A crystal of specified maximum zone-centre phonon frequency without LO shift from crystals of four elements

PET-MAD-S 1.6 calculations in UPET 0.3.1, one candidate at a time, seek a maximum zone-centre phonon frequency without LO shift of 667.58 cm⁻¹ (within 20.00 cm⁻¹) among 12 crystals of four elements. Earlier calculations give the following values of volume per atom for the candidates:

```
candidate           volume per atom (Å³)
VInS2O2 (Cmmm)                    15.188
TaAl2WN4 (P3m1)                   11.407
Mg2Hg2TeSe3 (P3m1)                29.729
Hf2TiWO8 (C2/m)                   11.759
Sc2AlInN4 (P4mm)                  10.962
Rb2CaZnF6 (P4/mmm)                15.786
Al2GaIn2N5 (Cm)                   12.467
CsCdI2Br (Pmmm)                   38.873
HfSnTe2S2 (Imma)                  27.558
RbBaInP2 (P-4m2)                  40.946
TaWMoN3 (P3m1)                    10.345
TiWCN (Pmm2)                      10.196
```

Earlier results for crystals of four elements show that a larger volume per atom mostly goes with a lower maximum zone-centre phonon frequency without LO shift. This guides the choice among the candidates.

The search starts with TaAl2WN4, whose maximum zone-centre phonon frequency without LO shift comes out as 843.78 cm⁻¹.

Too high, hence a larger volume per atom. Rb2CaZnF6, at 15.786 Å³, gives 489.65 cm⁻¹.

A straight line through the last two points calls for a volume per atom of about 13.586 Å³. Al2GaIn2N5, whose volume per atom is 12.467 Å³, comes nearest and gives 746.64 cm⁻¹.

A straight line through the last two results puts the target at a volume per atom of about 13.488 Å³. Of those left, VInS2O2 comes nearest (15.188 Å³) and gives 649.16 cm⁻¹.

This crystal meets the target 667.58 cm⁻¹ within the tolerance and ends the search after four runs.